Here the question is which of 11 crystals that contain potassium gives a band gap of 3.454 eV. A deviation of 0.300 eV is allowed. The band gap is calculated candidate by candidate, using G0W0@PBE in VASP. A separate method was used for the structures. They were relaxed with r2SCAN first.

No calculation is needed for the mean atomic mass. It is known for every candidate, as listed.

```
candidate                 mean atomic mass (u)
K2Se (antifluorite)                         52
K3Sb (P6_3/mmc)                             60
K2TaSbO6 (Fm-3m)                            48
KCaF3 (cubic perovskite)                    27
KF (rock salt)                              29
K2Te (antifluorite)                         69
KBiF4 (R-3m)                                54
KPH2SO3 (Cm)                                19
KBrO3 (R3m)                                 33
K2GaBO4 (F-43m)                             28
K3Sb (Fm-3m)                                60
```

The choice is guided by earlier results. In crystals that contain potassium, the mean atomic mass and the band gap mostly move in opposite directions. A higher mean atomic mass points to a smaller band gap. The first candidate is K2GaBO4. Its band gap comes out at 5.724 eV. Too high. The next candidate needs a higher mean atomic mass. That is K2TaSbO6, at 48 u. Its result is 4.479 eV. This lies above the target. A higher mean atomic mass should help. KBiF4 is taken next, with a mean atomic mass of 54 u. The result is 7.271 eV. The result for KBiF4 moved away from the target. This goes against the rule of thumb. So the mean atomic mass is not all that counts. The search goes on. We need a lower value and turn to K2Te, with a higher mean atomic mass of 69 u. It returns 3.618 eV. The search ends here. This crystal is the one sought.